**Dependence of the band gap of HfSe2 (CdI2 type) on biaxial strain in the (0001) plane**

The question addressed is at which biaxial strain in the (0001) plane the band gap of HfSe2 (CdI2 type) comes to 0.17 eV, within 0.01 eV. It is answered with PBE+D3(BJ) calculations in VASP. The available settings are limited to -0.75, 0, +0.75 and +1.5 %.

A first run is made at 0 % and gives 0.27 eV. A second run at +1.5 % is needed, because the first value is too high and one run gives no direction. It yields 0.33 eV. The search is reversed after a step in the wrong direction, and -0.75 % is calculated next, giving 0.18 eV. This is within the tolerance, and the search ends after three runs.